What pressure gives Cu2AgSn (F-43m) a Fermi velocity of 12.359 ×10⁵ m/s, within 0.070 ×10⁵ m/s? PW91 calculations in GPAW provide the answer. The choice is limited to 0, 4, 8 and 16 GPa, since runs are possible only there.

At 0 GPa, the first run gives 11.556 ×10⁵ m/s. Too low at the end of the range: the first run leaves only one side to search. Running 8 GPa next gives 12.392 ×10⁵ m/s. This meets the target of 12.359 ×10⁵ m/s within the tolerance after two runs.